Setting the lattice parameter c of Sr2HfTiO6 (P4/mmm) by varying the pressure

The aim here is to find the pressure at which the lattice parameter c of Sr2HfTiO6 (P4/mmm) comes to 3.9752 Å, within 0.0040 Å. Each step is a PBEsol calculation run in GPAW. Calculations are available only at 0, 4, 8 and 12 GPa, so the answer has to be one of these settings.

Starting at 0 GPa, we find 4.0326 Å. At present the result is too high. We know that pressure usually shortens the lattice parameters, and this points towards 8 GPa. That setting gives 3.9776 Å. With 3.9776 Å at 8 GPa, the target of 3.9752 Å is met, after two runs.